# Matching a desired band gap within crystals that contain calcium

To find which of 11 crystals that contain calcium has a band gap of 3.414 eV within 0.200 eV, calculations with HSE06 in VASP 6.6.1 were carried out candidate by candidate. Before the present calculations, all structures had been relaxed using PBEsol. Known values of mean atomic mass for the candidates are given in the table.

```
candidate,structure,mean atomic mass (u)
Ca2NiWO6,Fm-3m,41.9
CaAs2O6,P-31m,31.8
CaCdC2O6,R-3,27.3
Ca2GaAgTe4,I-42m,96.0
SrCaZrTiO6,F-43m,36.3
CaScBiTe2Se2,P2/m,101.0
CaTi2ZnO6,P4/mmm,29.7
Ca3GeO,Imma,41.8
CaMg2Sb2,P-3m1,66.4
Ca3BPO3,P6_3/mmc,26.3
CaO,rock salt,28.0
```

Earlier results for crystals that contain calcium show that those with a higher mean atomic mass mostly have a smaller band gap. This relation was used to guide the choice of candidates.

The search was begun with CaMg2Sb2, for which 1.308 eV was obtained.

As the value fell short of the target, SrCaZrTiO6, whose mean atomic mass is lower at 36.3 u, was calculated next and gave 3.995 eV.

A straight line through the last two results places the target at a mean atomic mass of about 42.8 u. Of the remaining candidates, Ca2NiWO6 comes nearest (41.9 u), and it gave 3.444 eV.

This crystal was therefore identified as the one sought, after three runs.